This record follows a search through 8 crystals of space group P-4m2 for a minimum optical phonon frequency of 65.48 cm⁻¹, within 2.00 cm⁻¹. Each candidate is calculated in turn with PBEsol, using GPAW. Earlier calculations give the mean nearest-neighbour distance for every candidate, as shown in the following table.

| candidate | mean nearest-neighbour distance (Å) |
|---|---|
| KIn3P2Te2 | 2.71 |
| LiIn3P2Te2 | 2.61 |
| SiGe7 | 2.44 |
| AlGa3Sb4 | 2.65 |
| GeSnPb2 | 2.79 |
| Al2SbAs | 2.53 |
| AlBSb2 | 2.41 |
| NaIn3P2Te2 | 2.67 |

We rely on a trend seen in earlier results for crystals of space group P-4m2. Those with a larger mean nearest-neighbour distance mostly have a lower minimum optical phonon frequency.

1. We start with GeSnPb2. Its minimum optical phonon frequency is 21.09 cm⁻¹.
2. Since the value falls short of the target, LiIn3P2Te2 was taken next because of its smaller mean nearest-neighbour distance of 2.61 Å. The result is 33.02 cm⁻¹.
3. The value lies below the target. The next candidate, AlBSb2, has a smaller mean nearest-neighbour distance of 2.41 Å and yields 64.41 cm⁻¹.

So this is the crystal that was looked for, and no further candidates need to be checked.